## Required biaxial strain in the (0001) plane for a target minimum optical phonon frequency in TaVN2 (P-6m2)

The minimum optical phonon frequency of TaVN2 (P-6m2) depends on the biaxial strain in the (0001) plane. Target: 210.81 cm⁻¹, tolerance 0.90 cm⁻¹. Each run is a PET-OMAD-S calculation in UPET 0.3.1. The calculations cover -2, -1, 0, +1 and +2 %. No other settings are available.

First run, at −1 %: 217.05 cm⁻¹. Too high. The direction is not yet known. A probe at −2 % gives 222.68 cm⁻¹. A linear estimate puts the target near +0.1 %. The run at 0 %, the nearest available, gives 213.48 cm⁻¹. The last two points, joined by a straight line, hit the target near +0.6 %. Next run: +1 %. Result: 210.81 cm⁻¹. Result accepted: +1 %, with 210.81 cm⁻¹. Total: four runs.